The task: find the biaxial strain in the (010) plane at which WSnO4 (Pnna) has an in-plane stress of −2.089 GPa, within 0.300 GPa. We calculate with CHGNet 0.3.0 in the chgnet package. Runs are available at -2.4, -1.2, +1.2 and +2.4 % and at no other setting, so the answer must be one of these.

The first run, at −2.4 %, gives −4.385 GPa. The value so far is too low. Since more stretching needs more tensile stress, we move to +1.2 %, which gives 1.720 GPa. The last two runs, joined by a straight line, put the target at about −1.0 %. We take −1.2 % as the nearest setting and find −2.056 GPa. That value lies close enough to the target, −2.089 GPa, and we stop after three runs.